**Progress on adjusting biaxial strain in the (001) plane to bring the strain normal to the plane of Zn2Si (antifluorite) to a target value**

Using LDA in SIESTA 5.4.2, we search for the biaxial strain in the (001) plane that brings the strain normal to the plane of Zn2Si (antifluorite) to -1.09 %, accepting any result within 0.30 %. The available settings are -2, -1, +1 and +2 %, and any answer must come from this list.

At +2 %, the starting point, the result is -2.98 %. Our current value was too low. Physics helps here: a crystal that is stretched in a plane usually gets thinner across it. That fixes the side of the next setting, +1 %, and the run there gave -1.19 %. The value is within the tolerance, and we stopped the search at this point, after two runs in total.